Calculations with PBE in GPAW 26.7.0 are used to find the biaxial strain in the (0001) plane at which the Fermi velocity of TiAl (WC type) comes to 2.84 ×10⁵ m/s, within 0.01 ×10⁵ m/s. The available runs cover -1, 0, +1 and +2 % and nothing in between.

A first run at 0 % returns 2.90 ×10⁵ m/s. That is too high, and a single run does not show which way to go, so a second run follows at +2 %. It gives 2.80 ×10⁵ m/s. A linear estimate based on the last two runs lands at about +1.2 %, so the next run uses +1 %, the nearest available setting. It gives 2.85 ×10⁵ m/s. This lies close enough to the target to end the search.